Among 11 point defects in crystals that contain zirconium, a crystal with a maximum gap near the Fermi level of 3.7 eV, within 0.1 eV, was sought. Candidates were calculated one after another using PBEsol in VASP. For each candidate, distance to the site's neighbours was available from earlier calculations and is shown here.

| candidate | crystal structure | defect | mean distance to neighbours (Å) |
|---|---|---|---|
| Zr2HfSiO8 | I-4 | Ga-doped, cell of 48 atoms | 1.85 |
| Ba2Zr7O16 | R-3 | Ta-doped, cell of 25 atoms | 2.02 |
| Ba2ZrPbO6 | Fm-3m | Ca-doped, cell of 40 atoms | 2.94 |
| ZrBN2Cl | I-4m2 | S-doped, cell of 25 atoms | 1.71 |
| ZrSeS2 | – | Hf-doped, sheet, cell of 32 atoms | 2.67 |
| Ba2ZrHfO6 | P4/mmm | 16.7% N | 2.16 |
| ZrTi2Pb3O9 | Pm | Hf-doped, cell of 30 atoms | 2.04 |
| ZrHfO4 | Pc | F-doped, cell of 24 atoms | 2.19 |
| Li2ZrTeO6 | R3 | Zn-doped, cell of 40 atoms | 1.99 |
| Ba3ZrTi2O9 | Cmm2 | N-doped, cell of 30 atoms | 2.03 |
| ZrNCl | – | I-doped, sheet, cell of 24 atoms | 3.24 |

In earlier results for point defects in crystals that contain zirconium, a smaller maximum gap near the Fermi level was mostly found where the distance to the site's neighbours was larger. This trend guided the search.

The first calculation, for Ca-doped Ba2ZrPbO6, gave 2.4 eV. The result was below the target, so the next candidate had a smaller distance to the site's neighbours. This was F-doped ZrHfO4 (2.19 Å), which gave 3.8 eV. This crystal met the tolerance, and the search ended with it. In total, two runs were made.